### Finding the share of Ni replaced by Pd that gives CoNi3Si2Ge2 (Pm) a chosen volume per atom

The task is to find the share of Ni replaced by Pd at which CoNi3Si2Ge2 (Pm) has a volume per atom of 14.62 Å³, within 0.10 Å³, using PBEsol in CP2K 2026.2. The choice is limited to 0, 33.3, 66.7 and 100 %, since runs are possible only there.

At 0 %, the first run gives 12.62 Å³. Too low at the end of the range: the first run leaves only one side to search. Running 33.3 % next gives 13.31 Å³. Through the last two results, a straight line meets the target at about 97 %, so the next run is at 100 %. It gives 14.67 Å³. That lies close enough to the target of 14.62 Å³, and the search stops here.

The following table gives every run in the sequence in which it was carried out.

| share replaced (%) | volume per atom (Å³) |
|---|---|
| 0 | 12.62 |
| 33.3 | 13.31 |
| 100 | 14.67 |